The aim is to find the share of As replaced by N at which BAs (zinc blende) has a lattice parameter a of 4.78 Å, to within 0.06 Å. Calculations use PBEsol in VASP. The setting can take the values 0, 25, 50, 75 and 100 %, and runs at intermediate settings are not possible.

Starting from 75 %, the calculation returns 3.95 Å.
The first value is too low, and one point gives no direction. The run at 100 % returns 3.61 Å.
From the last two runs, a linear estimate gives 14 %. At 25 %, the closest available setting, the result is 4.50 Å.
A linear estimate from the last two runs puts the target near 1 %. We run at 0 %, the closest available setting, and obtain 4.78 Å.
The result is close enough to 4.78 Å, and no further runs are needed.